### Picking one of the films that contain nitrogen by its surface energy

Among 11 films that contain nitrogen, we are looking for one whose surface energy is 1.3 J/m², to within 0.1 J/m². Each candidate is calculated in turn with SevenNet-l3i5+D3(BJ) in SevenNet.

The table below gives the mean nearest-neighbour distance for each candidate, taken from earlier calculations.

```
candidate         crystal structure    film  mean nearest-neighbour distance (Å)
YSc2In3N6(100)                 C2/m  13.9 Å                                 2.27
GdY2N3(11-20)                 P-3m1   3.4 Å                                 2.17
SiGeN2O(010)                     Cm   9.0 Å                                 1.70
Os2P2NCl(010)                    Pc  16.8 Å                                 2.05
Si3N4(0001)                  P6_3/m   5.8 Å                                 1.66
Sr2NF(11-20)                   R-3m   7.6 Å                                 2.43
InN(10-10)                 wurtzite  12.3 Å                                 2.13
Ga3AlN4(010)                     Cm   6.4 Å                                 1.87
Ge3N4(0001)                  P6_3/m   7.7 Å                                 1.81
ZnGeN2(11-20)                   R3m   8.1 Å                                 1.86
ScGaIn2N4(11-20)               R-3m   6.4 Å                                 2.06
```

Earlier results show that, for films that contain nitrogen, the surface energy is mostly lower where the mean nearest-neighbour distance is larger. This is the rule we use to pick candidates.

The first candidate is ScGaIn2N4(11-20), and its surface energy comes out at 1.6 J/m². We are too high, which points to a crystal with a larger mean nearest-neighbour distance. With 2.17 Å, GdY2N3(11-20) fits, and it gives 1.6 J/m². The result is above the target. We therefore move to a larger mean nearest-neighbour distance and try YSc2In3N6(100) (2.27 Å), which gives 1.3 J/m². That makes this crystal the one we wanted, and the search is done.